Question: which of 10 crystals that contain platinum reaches a longitudinal speed of sound of 4.509 km/s, to within 0.080 km/s? Candidates are run one after another with PET-OMat-S in UPET.

From earlier calculations, the candidates have the following values of volume per atom:

<table>
<tr><th>candidate</th><th>structure</th><th>volume per atom (Å³)</th></tr>
<tr><td>Pt4SiGe</td><td>P4/mmm</td><td>16.4</td></tr>
<tr><td>NiCu9Pt2</td><td>Cmmm</td><td>12.4</td></tr>
<tr><td>Cr2Pd3Pt5</td><td>Pm</td><td>15.0</td></tr>
<tr><td>MgIn3Pt2</td><td>R3m</td><td>22.2</td></tr>
<tr><td>Co2NiCu4Pt</td><td>P4mm</td><td>12.0</td></tr>
<tr><td>FeCoNiPt</td><td>Pmm2</td><td>12.4</td></tr>
<tr><td>Fe6NiPtB8</td><td>C2</td><td>8.4</td></tr>
<tr><td>Li3Fe3PtO8</td><td>R-3m</td><td>10.3</td></tr>
<tr><td>MnFeNiPt</td><td>Cmmm</td><td>12.1</td></tr>
<tr><td>Al6Ni3PtRu2</td><td>P4/mmm</td><td>13.0</td></tr>
</table>

In earlier results for crystals that contain platinum, the ones with a larger volume per atom have mostly had a lower longitudinal speed of sound. We use this to pick the next candidate.

A first calculation for Pt4SiGe gives a longitudinal speed of sound of 4.161 km/s. The result is below the target, so the next candidate should have a smaller volume per atom. Cr2Pd3Pt5, with 15.0 Å³, comes out at 4.015 km/s. That went the wrong way: Cr2Pd3Pt5 is further from the target, which shows that the volume per atom doesn't decide everything. We carry on. Since that is too low, we pick NiCu9Pt2, whose volume per atom is smaller at 12.4 Å³. Its result is 4.556 km/s. This crystal is the one we were after, and the search ends.